Goal of this workflow: an electron affinity of 4.237 eV (within 0.010 eV) for MoTe2 (P6_3/mmc), reached by adjusting the number of layers. Each run is an LDA calculation in Quantum ESPRESSO. We started from structures that had been relaxed with rev-vdW-DF2. Calculations are possible at 1, 2, 3 and 4 layers, and at no other settings.

Running at 2 layers first, we obtain 4.122 eV. That is too low, and one run does not tell us which way to go, so we try 4 layers next. It gives 4.237 eV. Since the value is within the tolerance, the workflow stops at this point.